**Value of pressure giving a required band gap for Ge4Se3S (Pm)**

Sought: the pressure at which Ge4Se3S (Pm) has a band gap of 0.413 eV, within 0.040 eV. Calculated with rev-vdW-DF2 in VASP. The settings open to calculation are 0, 2, 4, 6 and 8 GPa, and no others.

The search starts at 0 GPa, with a result of 0.757 eV. Run one, at the limit of the range, gave too high a value, which leaves the settings on one side. Of these, 2 GPa is next and yields 0.515 eV. Not far enough yet. A run further on, at 4 GPa, yields 0.319 eV. No available setting gives 0.413 eV within the tolerance. It falls between the results for 2 GPa and 4 GPa, and the closer of these is 4 GPa, with 0.319 eV. Linear interpolation suggests about 3.0 GPa.